The task was to find a crystal with a mean nearest-neighbour distance of 2.98 Å, within 0.03 Å, among 13 crystals of space group P4/mmm. Calculations used rVV10 in VASP, one crystal after another. We already had the mean atomic mass of all candidates. Here it is.

| candidate | mean atomic mass (u) |
|---|---|
| Ge2TeS | 76 |
| AlGa | 48 |
| TiNbN2 | 42 |
| MgPb3O4 | 89 |
| GeSnS2 | 64 |
| CdSnSe2 | 97 |
| GeSnTe2 | 112 |
| Al4Ni3Ag | 49 |
| ZnO | 41 |
| ScAlN2 | 25 |
| CdPbSe2 | 119 |
| ZnPb3O4 | 94 |
| Al4Ni3Pd | 49 |

Earlier results for crystals of space group P4/mmm showed a pattern. Those with a higher mean atomic mass mostly had a larger mean nearest-neighbour distance. This guided the choice.

1. The search began with ZnO, which gave 2.03 Å.
2. Below the target. A crystal with a higher mean atomic mass was needed. We took GeSnTe2 (112 u), which gave 3.15 Å.
3. A linear estimate placed the target at a mean atomic mass of about 101 u. Among the remaining crystals, CdSnSe2 was closest at 97 u. It came out at 2.97 Å.

The crystal matched the target. We stopped here.